## Finding the biaxial strain in the (0001) plane that gives SiGe (wurtzite) a target minimum direct gap

For SiGe (wurtzite), the biaxial strain in the (0001) plane is varied until the minimum direct gap reaches 0.56 eV within 0.03 eV. Each run is an HSE06 calculation in PySCF 2.15.1. Before these calculations, the crystal structures had been relaxed with PBEsol. The data set covers 0, +1, +2 and +3 % and no intermediate settings.

Starting at 0 % gives a value of 1.14 eV.

With the first run at an extreme setting and a result above the target, there is no room to go further out. The search continues with +1 % and obtains 0.94 eV.

A straight line through the last two runs reaches the target at about +2.9 %. The nearest available setting is +3 %, which gives 0.55 eV.

Since this lies within the tolerance of the target, no further runs are needed.